The question is which of 11 crystals of three elements has a minimum direct gap of 4.1 eV, within 0.1 eV. The minimum direct gap was calculated for one candidate at a time, with r2SCAN+rVV10 in VASP. Structural relaxation was carried out separately, with rev-vdW-DF2, prior to these calculations.

The candidates and their known mean atomic masses are as follows.

\begin{tabular}{lrr}
\hline
candidate & structure & mean atomic mass (u) \\
\hline
ZnSnO2 & P4mm & 54.0 \\
Ge3SnCl8 & P-6m2 & 51.7 \\
AlBN2 & P-62m & 16.5 \\
WMoSe4 & P-3m1 & 99.3 \\
Al3B5N8 & Pmm2 & 15.4 \\
ZnSnS2 & R-3m & 62.1 \\
MgIn2H8 & P-3m1 & 23.8 \\
SnPb3O4 & Pm & 100.5 \\
Mo4Te5Se3 & P3m1 & 104.9 \\
MgAl2H8 & P-3m1 & 7.8 \\
LiSbO2 & P4mm & 40.2 \\
\hline
\end{tabular}

Earlier results for crystals of three elements show that those with a higher mean atomic mass mostly have a smaller minimum direct gap, and this is used to guide the choice of candidates.

The calculation for ZnSnS2, the first candidate, gives 1.2 eV. Too low, so MgAl2H8 was next, as its mean atomic mass of 7.8 u is lower. The result was 5.4 eV. A linear estimate from the last two results points to a mean atomic mass near 24.6 u. The closest remaining candidate is MgIn2H8, at 23.8 u, which gives 4.0 eV. This crystal is therefore the one that was sought.